The aim is to determine at which biaxial strain in its plane the minimum direct gap of GeS (single layer) reaches 2.15 eV, within 0.01 eV. This is addressed with calculations at the HSE06@PBE level in GPAW. All calculations used structures that had previously been relaxed with PBEsol. Calculations are available only at -1.2, 0, +1.2 and +2.4 %.

Initially, a run is made at +1.2 %. It returns 2.07 eV. The value is lower than the target. To establish which way to proceed, a second calculation is performed at −1.2 %, which yields 1.89 eV.

A linear estimate from the last two runs places the target at about +2.3 %. The run is made at +2.4 %, the nearest available setting, and gives 2.15 eV. This lies within the tolerance, and no further runs are required.